Here is how I searched 11 films with (010) faces that contain arsenic for a minimum direct gap of 0.88 eV, to within 0.04 eV. Each candidate was calculated separately with PBEsol in GPAW.

I already had the mean nearest-neighbour distance of every candidate from previous calculations, listed below.

```
candidate,crystal structure,film,mean nearest-neighbour distance (Å)
Ga5SbAs4(010),Imm2,10.2 Å,2.48
Ga3In2SbAs4(010),Cm,4.2 Å,2.48
Al2Ga3As5(010),Cm,4.0 Å,2.41
Al2InSbAs2(010),Imm2,8.5 Å,2.53
AlGa2SbAs2(010),Imm2,8.3 Å,2.49
Ga3InAs4(010),Cm,8.2 Å,2.46
In3SbAsP(010),Imm2,8.7 Å,2.61
Al2Ga3Sb4As(010),Cm,8.6 Å,2.57
Al2In3As2P3(010),Cm,8.2 Å,2.42
Al2In3SbAs4(010),Cm,6.4 Å,2.54
AlGa2Sb2As(010),Imm2,4.2 Å,2.52
```

The choice was guided by earlier results on films with (010) faces that contain arsenic: those with a larger mean nearest-neighbour distance mostly have a smaller minimum direct gap.

I started with Al2In3As2P3(010), whose minimum direct gap came out at 1.38 eV.

Too high. Next I took AlGa2SbAs2(010), whose mean nearest-neighbour distance is larger (2.49 Å), and got 0.96 eV.

That was too high. I tried AlGa2Sb2As(010) next, with a mean nearest-neighbour distance of 2.52 Å, which is larger, and found 1.07 eV.

This didn't follow the rule: AlGa2Sb2As(010) took me further from the target. Evidently mean nearest-neighbour distance doesn't decide everything, so I continued. To lower the result, a candidate with a larger mean nearest-neighbour distance is selected, namely Al2In3SbAs4(010) (2.54 Å). It yields 0.59 eV.

A straight line through the last two results puts the target at a mean nearest-neighbour distance of about 2.53 Å. Of the crystals left, Al2InSbAs2(010) comes nearest (2.53 Å), and it gave 0.85 eV.

That makes this the crystal I was after, matching 0.88 eV closely enough.